We want the pressure that brings the volume per atom of Ge4Te3Se (Pm) to 24.58 Å³, give or take 0.20 Å³. Calculations with r2SCAN, run in VASP 6.6.1, are used to find it. Only 0, 2, 4 and 6 GPa are on offer as run settings.

At 0 GPa the calculation returns 27.06 Å³. Because pressure lowers the volume per atom, and the current value is too high, 4 GPa is the setting to try next. It gives 24.53 Å³. That is within the tolerance of the target, so the search stops here after two runs.